Calculations with PBEsol, run in GPAW, were used to find the biaxial strain in the (0001) plane that brings the strain normal to the plane of Ba3Si6N4O9 (P3) to 2.9 %, allowing a deviation of 0.3 %. Calculations for this entry are available only at -3, -1.5, +1.5 and +3 %.

Starting at −1.5 %, the calculation gives 1.4 %. The value so far is too low, and since a crystal that is stretched in a plane usually gets thinner across it, the next setting to try is −3 %, which gives 2.9 %. The result lies within the allowed deviation from the target, so the search ends after two runs.